# Selection from crystals that contain gold for a given density

Goal: among 11 crystals that contain gold, one with a density of 6.59 g/cm³, within 0.20 g/cm³. Candidates run one by one with PET-OMat-S in UPET.

The candidates, with mean atomic mass as already known:

```
candidate,structure,mean atomic mass (u)
InAgAu2Sn,P3m1,147.1
NiAuPdSn,P3m1,120.2
CuAuPdSn,P3m1,121.4
Au3AsSe4,I-42m,122.7
Mn6AlAuC2,P4/mmm,57.8
Li3AuBr4,I4/mmm,67.2
Sr2Au2BiAs,Amm2,142.2
CoAgAu2,C2/m,140.2
FeAuB8,C2/m,33.9
NiAgAu4Sn6,P3m1,138.9
LaZnAuBi2,P3m1,163.8
```

Earlier results for crystals that contain gold show that those with a higher mean atomic mass mostly have a higher density. This guides the choice. First candidate: NiAuPdSn, density 10.72 g/cm³. The result is too high, so Mn6AlAuC2 follows, its mean atomic mass lower at 57.8 u. Result 8.28 g/cm³. This is too high, so a crystal with a lower mean atomic mass is taken next: FeAuB8, whose mean atomic mass is 33.9 u. It gives 6.70 g/cm³. This is the crystal sought, found after three runs.